## Search over biaxial strain in the (0001) plane for a chosen mean nearest-neighbour distance of Si5C (P-6m2)

At what biaxial strain in the (0001) plane does the mean nearest-neighbour distance of Si5C (P-6m2) come to 2.122 Å within 0.001 Å? I determined this with Tersoff calculations in LAMMPS 22 Jul 2025. The available runs cover -0.5, 0, +0.5 and +1 % and nothing in between.

Starting at 0 %, I obtain 2.118 Å. With the value too low, I used what is known from physics: stretching a crystal usually moves its atoms apart. That pointed me to +0.5 %, and the run gave 2.123 Å.

This result meets the target within the tolerance, and two runs were enough. By interpolation between runs, the value would be exactly 2.122 Å at about +0.400 %.